The aim is to find, among 14 crystals of space group P3m1, a crystal whose mean nearest-neighbour distance is 2.11 Å to within 0.03 Å. Each candidate is calculated in turn with rev-vdW-DF2 using VASP. The mean atomic mass is already known for every candidate and is listed below.

```
candidate    mean atomic mass (u)
W3MoTe4S4                  107.18
GaGe2BiTe5                 118.00
ZnPbNCl                     80.51
ZrSi2SnC2                   48.35
W3MoTe3Se5                 118.76
NbW3SeS7                    78.98
Nb2TeS3                     68.27
Si3Sn2Pb2C3                 77.21
InGeSb3Te7                 120.49
SiSbI                       92.25
Y2AlAuSe5                   88.51
TiPtSe2S2                   77.50
Ge4Se7S                     72.95
Hf4Se7S                    108.23
```

For crystals of space group P3m1, earlier results show that the mean nearest-neighbour distance is mostly larger where the mean atomic mass is higher, so the search follows that trend.

1. First up is W3MoTe4S4, with a result of 2.56 Å.
2. The result is too high, so a crystal whose mean atomic mass is lower comes next. That is Ge4Se7S (72.95 u), which gives 2.57 Å.
3. The result for Ge4Se7S moved away from the target, against the rule of thumb, so the mean atomic mass is evidently not all that matters. The search continues regardless. Being too high, this calls for a candidate with a mean atomic mass that is lower. ZrSi2SnC2, at 48.35 u, gives 2.11 Å.

This is the crystal we were looking for, so the search stops here.